Out of 8 crystals of space group Amm2, we look for one with an effective hole mass of 1.498 mₑ, within 0.050 mₑ, and compute the effective hole mass one candidate at a time with PBEsol in GPAW 26.7.0. The table below collects the minimum direct gap of each candidate, as earlier calculations give it.

```
candidate     minimum direct gap (eV)
Sr3MgHF7                          4.4
KYHf2S6                           1.2
Zn4Te2SeS                         0.6
Mg2Pb4TeSe4S                      0.5
CsPbIBr2                          1.5
Al2Ga2AsP3                        1.4
Na5LiS6                           1.6
Al2In2SbP3                        0.6
```

Earlier results for crystals of space group Amm2 show that those with a larger minimum direct gap mostly have a larger effective hole mass. We use that to pick which candidate to try.

We start with Al2Ga2AsP3, and its effective hole mass comes out at 0.239 mₑ. Too low. We move to a larger minimum direct gap and take Sr3MgHF7, whose minimum direct gap is 4.4 eV. It gives 2.767 mₑ. Too high. We move to a smaller minimum direct gap and take Na5LiS6, whose minimum direct gap is 1.6 eV. It gives 0.927 mₑ. The target is 1.498 mₑ, and the results plus the guiding rule place the wanted minimum direct gap somewhere between 1.6 eV and 4.4 eV. When we check the candidates we have not run yet, none of them has a minimum direct gap in that band. The search therefore ends here, with Na5LiS6 closest at 0.927 mₑ.